We look for the biaxial strain in the (001) plane that brings the minimum optical phonon frequency of CoNi3 (Cu3Au type) to 195.9 cm⁻¹ within 2.0 cm⁻¹, using SOGGA in VASP 6.6.1. The set of possible settings consists of 0, +0.8, +1.6 and +2.4 % and nothing in between.

We begin with 0 %. The result is 219.4 cm⁻¹.
We start at the end of the available settings, and the value comes out too high. The remaining settings all lie on one side, so we take +1.6 % next and find 196.1 cm⁻¹.
That is close enough to the target 195.9 cm⁻¹, and the search ends. It takes two runs in total.